For PtS (rock salt), I want to know at which share of S replaced by Se the transverse speed of sound equals 1.617 km/s to within 0.005 km/s. I run VASP with BEEF-vdW at a series of settings to find out. I have set up calculations at 0, 25, 50, 75 and 100 % only. Settings between these values are not possible.

I started at 50 %, which gives 1.632 km/s.

This is too high. One run does not tell me which direction to go, so I made a second run at 75 %, which gives 1.614 km/s.

This meets the target within the tolerance, so I concluded the search after two runs.

An interpolation between the runs places the setting for exactly 1.617 km/s near 70.8 %.